**Search over pressure for a target density of Pt (fcc)**

The aim was to find the pressure that brings the density of Pt (fcc) to 21.82 g/cm³, within 0.04 g/cm³. I calculated it with PET-OMAD-S in UPET. I can only run the calculation at the following settings: 0, 2.5, 5 and 10 GPa.

At 0 GPa, the first run gives 21.60 g/cm³.

So far the value is too low. Since pressure raises the density, I moved to 5 GPa, which gives 21.99 g/cm³.

A straight line through the last two runs reaches the target at about 2.8 GPa. The nearest setting available is 2.5 GPa, which gives 21.80 g/cm³.

The result meets the target of 21.82 g/cm³ within the tolerance, so the search ends after three runs.